## Crystals of space group P6_3/mmc: selection of a candidate by density

Which of 13 crystals of space group P6_3/mmc has a density of 21.62 g/cm³, to within 0.50 g/cm³? To answer this, candidates are calculated one after another with RPBE in VASP 6.6.1.

The following table gives the known mean atomic mass for every candidate.

```
candidate  mean atomic mass (u)
Ag                          108
SrMg2                        45
Sc                           45
Zn                           65
La                          139
Ir                          192
Ni                           59
Ta                          181
Na3Bi                        69
Ba                          137
Ru                          101
V                            51
Cr                           52
```

Since earlier results for crystals of space group P6_3/mmc show a higher density mostly where the mean atomic mass is higher, the candidates are chosen with this in view.

The first calculation, for Zn, gives 6.84 g/cm³.

As the result falls short of the target, the next candidate should have a higher mean atomic mass. Ir, at 192 u, is chosen and yields 21.66 g/cm³.

Accordingly, this is the crystal sought, and the search is concluded.